The aim was to find the biaxial strain in the (001) plane at which the isotopically pure lattice thermal conductivity at 300 K of Li2O (antifluorite) reached 18.5 W/(m K), within 0.5 W/(m K). Each run was a PET-OMAD-S calculation in UPET. No runs were possible at settings other than -3, -2, -1 and 0 %.

The search began at −3 %, which gave 28.3 W/(m K). The value from the first run, made at the edge of the available settings, was too high. This left settings on one side only. −2 % came next and gave 24.9 W/(m K). The straight line through the two latest points met the target at about −0.1 %. At 0 %, the nearest available setting, the result was 18.4 W/(m K). The result matched the target of 18.5 W/(m K) within the tolerance, and no further runs were made.